We determine the biaxial strain in the (001) plane for which the density of Al5Ni (C2/m) equals 3.58 g/cm³ within 0.01 g/cm³, and we do so by running r2SCAN calculations in VASP 6.6.1. The calculations are possible at 0, +1.5, +3 and +4.5 % and at no other setting.

The search starts at 0 %, where the result is 3.70 g/cm³. So far the result is too high. We know that stretching a crystal usually lowers its density. This points to +3 %, which yields 3.58 g/cm³. Since the value is within the tolerance, the search ends.